### Share of Si replaced by Ge needed for a given mean nearest-neighbour distance in AlCo2Si2 (P-3m1)

This entry records a search for the share of Si replaced by Ge at which AlCo2Si2 (P-3m1) attains a mean nearest-neighbour distance of 2.319 Å to within 0.005 Å, using PET-OMat-S in UPET 0.3.1. For this question the available runs cover 0, 25, 50, 75 and 100 % only.

The first run, at 100 %, gives 2.396 Å. Too high at the extreme setting, so the next run moves inward. At 50 % the result is 2.347 Å. A linear estimate from the last two results puts the target near 21 %, so the next run is at 25 %, the closest setting available, and gives 2.319 Å. The value is close enough to the target of 2.319 Å, which ends the search after three runs.